For SnSiO4 (Cmmm), the biaxial strain in the (001) plane is varied until the volume per atom comes to 9.904 Å³ within 0.020 Å³. Runs use SevenNet with SevenNet-0+D3(BJ). Runs are possible only at -1.5, -0.75, 0, +0.75 and +1.5 %.

The search starts at -0.75 % with a result of 9.989 Å³.

So far the value is too high. Given that stretching a crystal usually gives it more volume, -1.5 % is run next and produces 9.898 Å³. The tolerance is met, which completes the search after two runs.